AM05 calculations in SIESTA, one candidate at a time, seek a band gap of 0.85 eV (within 0.05 eV) among 10 crystals of space group P3m1 that contain sulfur. The crystal structures were relaxed beforehand with PBEsol.

Known mean atomic mass of the candidates:

```
candidate      mean atomic mass (u)
Hg4TeSe2S                     140.0
Mg2HgSeS2                      65.4
ZnHgS2                         82.5
Zn2SeS                         60.4
Zn4TeSe2S                      72.4
CdSiCS                         46.1
Mg8Hg4Te7Se4S                  93.2
Ge3TeSeS                       76.1
Mg8Hg4TeSe4S7                  69.4
Mg4TeSe2S                      51.9
```

Among crystals of space group P3m1 that contain sulfur, those with a higher mean atomic mass have mostly had a smaller band gap in earlier results, and the choice of candidates follows this. The search starts with ZnHgS2, whose band gap comes out as 0.65 eV. This is too low, so a crystal with a lower mean atomic mass comes next: Zn4TeSe2S, with 72.4 u. It gives 0.49 eV. Zn4TeSe2S moved the result away from the target, so the mean atomic mass is not the only factor. The search continues. Since the value is too low, the search moves to a lower mean atomic mass: Zn2SeS (60.4 u), giving 1.75 eV. A straight line through the last two results puts the target at a mean atomic mass of about 69.0 u. Of those left, Mg8Hg4TeSe4S7 comes nearest (69.4 u) and gives 0.85 eV. This crystal meets the target 0.85 eV within the tolerance and ends the search after four runs.